At which pressure does the minimum direct gap of Au2S (Pn-3m) reach 1.971 eV, within 0.010 eV? Calculations with LDA in PySCF answer this. Geometries come from a prior relaxation with HSE06. Runs are possible only at the following settings: 0, 1, 2 and 4 GPa.

Starting at 0 GPa gives 1.709 eV. Because the first run, at the end of the range, already came out too low, the search moves to the remaining side and continues with 1 GPa: 1.786 eV. By a straight line through the last two runs, the target lies near 3.4 GPa. At 4 GPa, the nearest available setting, the result is 1.973 eV. The result is within the tolerance, and the search stops.